Adjusting strain along [110] under uniaxial stress to reach a target minimum direct gap for Li2LuCl5 (I4/m)

The question is which strain along [110] under uniaxial stress brings the minimum direct gap of Li2LuCl5 (I4/m) to 4.899 eV, within 0.006 eV. It is answered by PBE calculations carried out with GPAW. The calculations used crystal structures relaxed with LDA. Runs are available at -2.25, -1.5, -0.75 and 0 % and at no intermediate or further settings.

The first calculation is done at 0 % and gives 4.947 eV. With the first run at the edge of the range giving too high a value, the search could only move in one direction. −0.75 % was therefore used next and gave 4.919 eV.

From the last two runs, a linear estimate gives roughly −1.29 %. The next run is therefore at −1.5 %, the nearest possible setting, and gives 4.888 eV. No available setting meets the target. The neighbouring settings −1.5 % and −0.75 % give results on either side of 4.899 eV, both outside the tolerance. −1.5 % comes closest with 4.888 eV, and linear interpolation places the target at about −1.23 %.

All runs described above are summarised in the following table in chronological order.

| strain (%) | minimum direct gap (eV) |
|---|---|
| 0 | 4.947 |
| −0.75 | 4.919 |
| −1.5 | 4.888 |